**Finding the biaxial strain in the (001) plane that sets the minimum direct gap of CdHg3Br8 (P-42m)**

For CdHg3Br8 (P-42m), the biaxial strain in the (001) plane is changed until the minimum direct gap is 1.25 eV, within 0.01 eV. All runs are done with LDA in PySCF 2.15.1. All structures come from an earlier relaxation with PBE+D3(BJ). Only the values -2, -1, 0, +1 and +2 % can be sampled in the calculations.

We start at +2 %. The result is 1.22 eV. Run one used the outermost setting, and the value came out too low. The remaining settings are all on one side. The search moved to 0 %. This run gave 1.27 eV. From a straight line through the last two points, the target lies at about +0.8 %. The run at +1 % gives 1.25 eV. The target is reached at +1 %, where the value is 1.25 eV. This took three runs.